## Searching crystals of space group R3m that contain phosphorus for a given volume per atom

One candidate at a time, SevenNet-l3i5 calculations in SevenNet 0.13.0 give the volume per atom of 14 crystals of space group R3m that contain phosphorus until one reaches 16.7 Å³, within 0.5 Å³.

The mean atomic mass is already known for every candidate:

```
candidate    mean atomic mass (u)
B5As4P                       38.5
Al5As2P3                     37.8
AlGa6As4P3                   59.9
GaB3Sb2P2                    51.0
ZnInPS                       60.8
GaIn3As2P2                   78.2
InTlP2                       95.3
Al5SbAs3P                    51.2
AlGaIn2AsP3                  61.8
GaInAsP                      72.6
In4SbAsP2                    89.7
AlIn3Sb2P2                   84.6
In5As3P2                     86.1
AlGa2In2P5                   55.1
```

Earlier results for crystals of space group R3m that contain phosphorus show that a higher mean atomic mass mostly goes with a larger volume per atom. This guides the choice. The first candidate is AlGaIn2AsP3. Its volume per atom comes out as 24.2 Å³. Above target, so B5As4P is chosen for its lower mean atomic mass of 38.5 u. It yields 13.6 Å³. Linear estimate from the last two results: a mean atomic mass near 45.3 u. Of the remaining candidates, GaB3Sb2P2, at 51.0 u, comes nearest. Result: 16.8 Å³. That matches 16.7 Å³ within the tolerance, so this is the crystal.